The maximum zone-centre phonon frequency without LO shift of crystals of space group R3 that contain germanium and the search for a target value

Among 8 crystals of space group R3 that contain germanium, we search for one with a maximum zone-centre phonon frequency without LO shift of 371.0 cm⁻¹ within 20.0 cm⁻¹, calculating each candidate separately with SevenNet-l3i5 in SevenNet.

Below, the table lists the mean atomic mass of each candidate, which is already known.

| candidate | mean atomic mass (u) |
|---|---|
| Mg2HfGeO6 | 39.57 |
| Ge3Sn3As8 | 83.81 |
| In2CdGeO6 | 51.07 |
| Mg2GeSnS6 | 43.23 |
| V2CdGeO6 | 38.29 |
| Ru4GeSn3 | 104.13 |
| In2GeSnO6 | 51.70 |
| Pd4Si3Ge | 72.82 |

The next candidate was chosen using a trend from earlier results for crystals of space group R3 that contain germanium: a higher mean atomic mass mostly goes with a lower maximum zone-centre phonon frequency without LO shift.

Starting with Mg2GeSnS6, the calculated maximum zone-centre phonon frequency without LO shift is 331.9 cm⁻¹.

Since the value is too low, the next candidate is V2CdGeO6, with a lower mean atomic mass of 38.29 u. Its result is 674.2 cm⁻¹.

From a straight line through the last two results, the target should lie at a mean atomic mass of about 42.67 u. Mg2HfGeO6, at 39.57 u, is the nearest of those left and gives 661.4 cm⁻¹.

We stopped after three runs because no untried candidate has a mean atomic mass between 39.57 u and 43.23 u. According to the results and the search rule, this is the range where the wanted crystal should lie. Among the computed crystals, Mg2GeSnS6 was closest, at 331.9 cm⁻¹.